The task is to find the pressure at which LiI (rock salt) has a density of 4.368 g/cm³, within 0.020 g/cm³, using r2SCAN+D3(BJ) in GPAW. Calculations are available only at 0, 1, 2 and 3 GPa.

The first result, at 0 GPa, is 4.194 g/cm³.

So far the result is too low, and pressure raises the density. The search therefore continues with 2 GPa, giving 4.514 g/cm³.

Through the last two results, a straight line meets the target at about 1.1 GPa, so the next run is at 1 GPa. It gives 4.364 g/cm³.

The search therefore ends, since the result is within the tolerance.